# Ca2ZrSnS6 (P2_1/c): control of the mean nearest-neighbour distance by variation of the biaxial strain in the (001) plane

Runs at different values of the biaxial strain in the (001) plane were performed with PET-OMat-S in UPET 0.3.1 in order to bring the mean nearest-neighbour distance of Ca2ZrSnS6 (P2_1/c) to 2.616 Å, within 0.001 Å. The set of settings for which runs are possible is limited to -0.8, 0, +0.8 and +1.6 %.

At +1.6 %, a value of 2.622 Å is obtained. It is known that stretching a crystal usually moves its atoms apart. With the value so far too high, 0 % was therefore calculated next, giving 2.617 Å. This result meets the target within the tolerance. The search was accordingly concluded, two runs having been made in all.